The goal is a band gap of 2.662 eV, with a tolerance of 0.200 eV. We go through 11 crystals that contain oxygen one at a time and calculate the band gap with BEEF-vdW in VASP 6.6.1.

Earlier calculations give the formation energy of each candidate, as listed below.

```
candidate	structure	formation energy (eV/atom)
Y2Sc2O	P4/mmm	-1.1615
TiO2	rutile	-3.0625
TaAl2N3O	Immm	-0.4441
ZrHfO4	Pc	-3.5399
Ca3InO	Pm-3m	-1.4323
ZrHf3O8	P1	-3.5662
Sr2SiGeO6	P4/mmm	-2.4873
VInO4	P2/c	-2.0047
BaSrZr2O6	R3m	-3.3724
P2SeO2	I4/mmm	-0.1438
TaNbGa2O8	Cm	-2.4188
```

Earlier results for crystals that contain oxygen show that those with a higher formation energy mostly have a smaller band gap. This guides the choice of the next candidate.

The first candidate is TaAl2N3O, with a band gap of 0.000 eV. To bring the result up toward the target, we choose a lower formation energy: Sr2SiGeO6 with -2.4873 eV/atom, giving 0.755 eV. The result lies below the target. We move to a lower formation energy and take ZrHfO4 (-3.5399 eV/atom), which yields 3.880 eV. A straight line through the last two results puts the target at a formation energy of about -3.1296 eV/atom. Of the remaining candidates, TiO2 comes nearest (-3.0625 eV/atom) and gives 1.811 eV. We next calculate BaSrZr2O6, whose formation energy of -3.3724 eV/atom lies nearest to the estimate of about -3.2589 eV/atom from a straight line through the last two results. It gives 3.340 eV. Based on the completed runs and the rule that guides the search, the wanted crystal should show formation energy between -3.3724 eV/atom and -3.0625 eV/atom. None of the untried candidates lies in that window, so the search closes here. The nearest value belongs to BaSrZr2O6, which gives 3.340 eV.